### Finding the biaxial strain in the (001) plane that gives CoCu3 (Cmmm) a chosen volume per atom

The volume per atom of CoCu3 (Cmmm) is to be brought to 11.60 Å³, within 0.03 Å³, by varying the biaxial strain in the (001) plane. Each run is a PBEsol calculation in GPAW 26.7.0. The accessible settings are limited to -1.5, 0, +1.5 and +3 %.

At 0 % the first run gives 11.14 Å³. The result so far is too low. As stretching a crystal usually gives it more volume, the search moves to +3 %, which yields 11.61 Å³. This lies within the tolerance of the target, so no further run is needed. Total: two runs. For exactly 11.60 Å³, interpolation between runs gives about +2.94 %.